### A search among crystals of space group I-42d for a crystal with a given minimum direct gap

Which of 10 crystals of space group I-42d has a minimum direct gap of 1.77 eV, within 0.10 eV? We calculate the minimum direct gap one candidate at a time with HSE06@PBE in GPAW. The crystal structures used here had been relaxed beforehand with a different method, PBE.

The candidates and their known mean atomic mass are listed below.

```
candidate  mean atomic mass (u)
Si2PbN4                      46
GeS2                         46
SnS2                         61
SiS2                         31
LiInTe2                      94
RbPH2O4                      23
LiInSe2                      70
ZnCdTe2                     108
MgCdTe2                      98
CdSiAs2                      73
```

For crystals of space group I-42d, earlier results indicate that the minimum direct gap is mostly smaller where the mean atomic mass is higher, and the search made use of this.

The first calculation, for SiS2, yields 4.43 eV. With the result too high, the search moves to LiInSe2, whose mean atomic mass of 70 u is higher, and obtains 2.33 eV. The straight line through the last two points reaches the target at a mean atomic mass near 80 u, and CdSiAs2, whose mean atomic mass of 73 u is closest among those left, yields 1.03 eV. Taken together, the results so far and the rule that guided the search place the wanted crystal at a mean atomic mass between 70 u and 73 u, yet none of the candidates still untried falls in that interval. The closest result came from LiInSe2, at 2.33 eV, and the search ends here after three runs.